Selection among crystals of two elements by mean nearest-neighbour distance

One of 13 crystals of two elements is to be identified whose mean nearest-neighbour distance comes to 2.664 Å, within 0.030 Å. The candidates are calculated in turn with PBE in CP2K 2026.2.

The following table lists the candidates together with the mean atomic mass of each, already known.

| candidate | mean atomic mass (u) |
|---|---|
| VP2 (C2/m) | 38 |
| TaC (zinc blende) | 96 |
| InC (rock salt) | 63 |
| InRh (CsCl type) | 109 |
| V2N (I4_1/amd) | 39 |
| Cr3Ge (Cu3Au type) | 57 |
| PdSi (Pnma) | 67 |
| SnO2 (Fd-3m) | 50 |
| RbI (rock salt) | 106 |
| AgRu (P4/mmm) | 104 |
| Si3Ge (Pmn2_1) | 39 |
| WS3 (P4/nmm) | 70 |
| SnO2 (rutile) | 50 |

In earlier results for crystals of two elements, the mean atomic mass and the mean nearest-neighbour distance mostly rise together, a higher mean atomic mass corresponding to a larger mean nearest-neighbour distance. This trend directs the search.

1. SnO2 (rutile) is calculated first and gives 2.108 Å.
2. Since the value is too low, the search moves to a higher mean atomic mass and takes WS3 (70 u), which yields 2.226 Å.
3. Too low a result calls for a higher mean atomic mass. The candidate TaC, at 96 u, gives 2.085 Å.
4. Contrary to expectation, the calculation for TaC moves the result away from the target. The mean atomic mass is therefore not decisive by itself. The search is continued. Being below the target, the result points to a crystal with a higher mean atomic mass. For InRh, with 109 u, the calculation gives 2.814 Å.
5. The last two results, connected by a straight line, point to a mean atomic mass of about 106 u. The next candidate is therefore RbI, whose mean atomic mass of 106 u is closest. Its result is 3.746 Å.
6. Against the expected tendency, RbI lies further from the target than the previous candidate. The mean atomic mass is thus not the only factor, and the search goes on. Being above the target, the result points to a crystal with a lower mean atomic mass. For AgRu, with 104 u, the calculation gives 2.653 Å.

Since this crystal matches the target of 2.664 Å, the search concludes with it.